Finding a crystal with a given lattice parameter a among crystals of space group I4mm that contain carbon

Here we search for a lattice parameter a of 3.117 Å, within 0.009 Å, among 16 crystals of space group I4mm that contain carbon. Candidates are calculated one at a time with PET-OMAD-S in UPET. The table below lists the mean atomic mass of each candidate, which is already known.

<table>
<tr><th>candidate</th><th>mean atomic mass (u)</th></tr>
<tr><td>TiTaVC3</td><td>52.63</td></tr>
<tr><td>TiTaWC3</td><td>74.78</td></tr>
<tr><td>Zr2NbCN2</td><td>52.56</td></tr>
<tr><td>Ti2NbC2N</td><td>37.78</td></tr>
<tr><td>HfTaNbC3</td><td>81.40</td></tr>
<tr><td>HfTiNbC3</td><td>59.22</td></tr>
<tr><td>MoSiC</td><td>45.35</td></tr>
<tr><td>Hf2NbCN2</td><td>81.65</td></tr>
<tr><td>TaNbVC3</td><td>60.14</td></tr>
<tr><td>HfTaWC3</td><td>96.55</td></tr>
<tr><td>Ti2VCN2</td><td>31.12</td></tr>
<tr><td>Zr2VCN2</td><td>45.57</td></tr>
<tr><td>TaNbWC3</td><td>82.29</td></tr>
<tr><td>Hf2NbC2N</td><td>81.32</td></tr>
<tr><td>TiTaNbC3</td><td>59.63</td></tr>
<tr><td>Ti2NbCN2</td><td>38.11</td></tr>
</table>

To choose the next candidate, we use a trend seen in earlier results for crystals of space group I4mm that contain carbon: those with a higher mean atomic mass mostly have a larger lattice parameter a. Our first run is for MoSiC, which gives 2.897 Å. The result is below the target. We therefore pick a crystal with a higher mean atomic mass, HfTaWC3 (96.55 u), and get 3.156 Å. From a linear estimate based on the last two runs, the target should lie at a mean atomic mass near 88.84 u. The closest candidate left is TaNbWC3, with 82.29 u. Its result is 3.119 Å. That meets the target of 3.117 Å within the tolerance, so this is the crystal we wanted.